# Target net spin moment per atom among crystals that contain sulfur

The search covers 9 crystals that contain sulfur, with a target net spin moment per atom of 1.80 μB and a tolerance of 0.07 μB. The net spin moment per atom of one candidate at a time is calculated with PBEsol in FLEUR. Prior to these calculations, the structures were relaxed with PBE.

Values of density of states near the Fermi level for all candidates are available from previous calculations:

| candidate | DOS within 0.2 eV of the Fermi level (states/eV per atom) |
|---|---|
| ErS (NiAs type) | 7.7 |
| TiS (zinc blende) | 1.4 |
| V2SeS (P-6m2) | 0.9 |
| VSi2BiS2 (P4mm) | 0.5 |
| Co2SO (R-3m) | 1.8 |
| NiS (rock salt) | 0.7 |
| HoS (rock salt) | 8.1 |
| VTl2CS (P-6m2) | 0.6 |
| NdS (rock salt) | 7.2 |

Among crystals that contain sulfur, those with a higher density of states near the Fermi level have mostly had a larger net spin moment per atom in earlier results, and the search uses this as a guide.

The first candidate is V2SeS, with a calculated net spin moment per atom of 0.93 μB.

Too low. Moving to a higher density of states near the Fermi level, the next candidate is NdS (7.2 states/eV per atom), with a result of 1.83 μB.

The search ends here, since this crystal meets the target within the tolerance.